### A target transverse speed of sound and where to find it among crystals that contain platinum

The goal is a transverse speed of sound of 2.31 km/s, within 0.08 km/s, found among 14 crystals that contain platinum. The transverse speed of sound of each candidate is calculated in turn with PET-MAD-S 1.6 in UPET 0.3.1.

We have the volume per atom for all candidates from earlier calculations. They are listed here.

<table>
<tr><th>candidate</th><th>structure</th><th>volume per atom (Å³)</th></tr>
<tr><td>Pt2TeSe2S</td><td>Cm</td><td>22.644</td></tr>
<tr><td>VPtIrRe</td><td>Pmm2</td><td>14.136</td></tr>
<tr><td>Pt5PbSb</td><td>P4/mmm</td><td>18.372</td></tr>
<tr><td>Ga2Pt</td><td>antifluorite</td><td>17.539</td></tr>
<tr><td>ZnPtSe2</td><td>C2/m</td><td>20.583</td></tr>
<tr><td>CsKPt4Se6</td><td>R3m</td><td>27.574</td></tr>
<tr><td>CuPtIrRu</td><td>P3m1</td><td>13.861</td></tr>
<tr><td>AuPtSn8</td><td>C222</td><td>24.831</td></tr>
<tr><td>HfPtSi2</td><td>Pmc2_1</td><td>16.294</td></tr>
<tr><td>Hg3PtTeSe3</td><td>P4/mmm</td><td>23.329</td></tr>
<tr><td>Pt5SnPb</td><td>P4/mmm</td><td>18.164</td></tr>
<tr><td>NbPtRh2</td><td>P4/mmm</td><td>14.786</td></tr>
<tr><td>PtRu9</td><td>P-6m2</td><td>13.702</td></tr>
<tr><td>Cs2PtI6</td><td>Fm-3m</td><td>42.387</td></tr>
</table>

Earlier results for crystals that contain platinum show that those with a larger volume per atom mostly have a lower transverse speed of sound. We use this to choose the next candidate. The first candidate is VPtIrRe. Its transverse speed of sound comes out at 2.70 km/s. That is above the target. A crystal with a larger volume per atom should help, so Pt5SnPb (18.164 Å³) is next, giving 1.56 km/s. By a linear estimate, the target needs a volume per atom of about 15.514 Å³. Among the remaining crystals, NbPtRh2 is closest at 14.786 Å³. Its result is 3.06 km/s. The linear estimate is a volume per atom of about 16.475 Å³. HfPtSi2, whose volume per atom is 16.294 Å³, comes nearest and gives 2.32 km/s. That matches 2.31 km/s within the tolerance, so this is our crystal.